Task: which of 11 crystals of space group P4/n has a formation energy of -0.62 eV/atom, within 0.08 eV/atom? We calculate the formation energy with PBEsol in VASP, one candidate at a time.

Earlier calculations provide one more number per candidate, the mean nearest-neighbour distance. See the table.

| candidate | mean nearest-neighbour distance (Å) |
|---|---|
| Ba5Br8Cl2 | 3.1958 |
| VPO5 | 1.5507 |
| Fe2CoNi2 | 2.3926 |
| WMoO6 | 1.8163 |
| CrPO5 | 1.5432 |
| RbGaH8N4 | 1.2252 |
| CrMoO6 | 1.7071 |
| MoSO6 | 1.5868 |
| RbInH8N4 | 1.2448 |
| Sr5Br8Cl2 | 3.0344 |
| MoPO5 | 1.5826 |

Earlier results for crystals of space group P4/n show a pattern. Those with a larger mean nearest-neighbour distance mostly have a lower formation energy. This guides our choice.

First we calculate Ba5Br8Cl2. Its formation energy is -2.42 eV/atom. This falls short. We try WMoO6, with a smaller mean nearest-neighbour distance of 1.8163 Å. It gives -2.10 eV/atom. The value is below the target. So the next crystal should have a smaller mean nearest-neighbour distance. RbInH8N4 has 1.2448 Å, and it gives -0.35 eV/atom. The result is too high, so we go to a larger mean nearest-neighbour distance. The next candidate is CrPO5 (mean nearest-neighbour distance 1.5432 Å). We get -2.02 eV/atom. The target was -0.62 eV/atom. Based on the results and the rule behind the search, the mean nearest-neighbour distance of the wanted crystal should lie between 1.2448 Å and 1.5432 Å. No candidate left to try has a mean nearest-neighbour distance there. The nearest value came from RbInH8N4: -0.35 eV/atom.